**Finding the strain along [001] under uniaxial stress that gives ZrTi3O8 (P2) a chosen transverse strain**

For ZrTi3O8 (P2), the task is to locate the strain along [001] under uniaxial stress that gives a transverse strain of −0.504 %, with a tolerance of 0.050 %. The runs are done with rigid-ion Morse in LAMMPS. Runs exist for -1.6, -0.8, +0.8 and +1.6 % and for no other settings, so the question has to be answered on this grid.

A first calculation at −1.6 % yields 0.526 %. As a crystal that is stretched in one direction usually shrinks across it, and the present value is too high, the search moves towards +0.8 %. With this setting we obtain −0.245 %. Drawing a straight line through the last two results, we expect the target near +1.61 %. We run the closest available setting, +1.6 %, and obtain −0.483 %. With this value inside the tolerance, the search is complete after three runs.